At what thickness of a film with (100) faces does the electron affinity of HfO2 (Pca2_1) come to 2.371 eV, within 0.010 eV? This is answered by calculations with HSE06@PBE, carried out in GPAW 26.7.0. The calculations use structures that had first been relaxed with PBE. Calculations exist at 5.3, 7.9, 10.6 and 13.2 Å. Settings in between were not run.

A first run is made at 7.9 Å. It gives 2.446 eV. Too high so far. A second point is needed to find the direction, and the run at 10.6 Å gives 2.369 eV. Since this falls within the tolerance, the search is complete.